Among 11 crystals that contain zinc, we look for one with a minimum direct gap of 3.443 eV, to within 0.070 eV. Candidates are calculated one after another with HSE06 in VASP. The crystal structures had been relaxed with r2SCAN beforehand.

The mean atomic mass is already known for each candidate and is listed below.

```
candidate	structure	mean atomic mass (u)
ZnS	P3m1	48.7
Zn2GaCuTe4	I-42m	96.8
MgZnCd2Te4	Amm2	103.1
Zn2BeSe2S	Imm2	55.0
Zn3TeS2	I-4m2	64.6
LiZnAs	half-Heusler	49.1
Zn4Se3S	P-6m2	66.3
ZnS	P6_3mc	48.7
Mg2ZnCdTe4	P3m1	92.1
Zn2Si2SbAsP2	P1	55.7
ZnBeS2	R3m	34.6
```

Within crystals that contain zinc, earlier results show that candidates with a higher mean atomic mass mostly have a smaller minimum direct gap. The next candidate is chosen accordingly.

The search begins with Mg2ZnCdTe4, which gives 2.045 eV. To raise the result, Zn3TeS2 is taken next, with a lower mean atomic mass of 64.6 u. It gives 2.191 eV. The value is below the target. The next candidate, ZnBeS2, has a lower mean atomic mass of 34.6 u and yields 4.503 eV. Too high, so a higher mean atomic mass is chosen: Zn2Si2SbAsP2, at 55.7 u. Result: 1.499 eV. The last result is too low, so the next candidate has a lower mean atomic mass: ZnS (P3m1), with 48.7 u. It gives 3.396 eV. This crystal meets the target 3.443 eV within the tolerance, so it is the one sought. The search ends after five runs.